A search of crystals that contain niobium for a given shear modulus

We seek, among 15 crystals that contain niobium, a crystal whose shear modulus is 131 GPa to within 5 GPa. Each candidate is calculated in turn using PET-OMat-S in UPET. Values of formation energy for the candidates, known from earlier calculations, are given in the table.

```
candidate   structure  formation energy (eV/atom)
Nb5TeSeS2          Cm                     −0.7038
NbAl3C4          Cmmm                      0.2371
ZrTi2Nb2N5        R3m                     −1.4260
Ti2NbMoC4         R3m                     −0.5764
TaNbC2             C2                     −0.1538
TiNbC            P3m1                     −0.5676
NbV2Zn           Ama2                      0.0557
Ta3Nb3P5C         R32                     −0.4133
NbRuB           P-62m                     −0.4997
NbW4           I4/mmm                     −0.0361
TaNbC              Pm                     −0.5725
TaNb5N6          Amm2                     −1.1559
Nb2Cu3         P4/nmm                      0.0658
HfNb4C2N3         R3m                     −0.9384
Ti2Nb3CrN6         Cm                     −1.1264
```

For crystals that contain niobium, earlier results indicate that the shear modulus is mostly lower where the formation energy is higher. The choice of candidates follows this trend. We begin with NbV2Zn and obtain 36 GPa. The result is below target, so a lower formation energy is called for. HfNb4C2N3 has −0.9384 eV/atom and comes out at 129 GPa. Since this agrees with the target 131 GPa, the crystal sought has been found.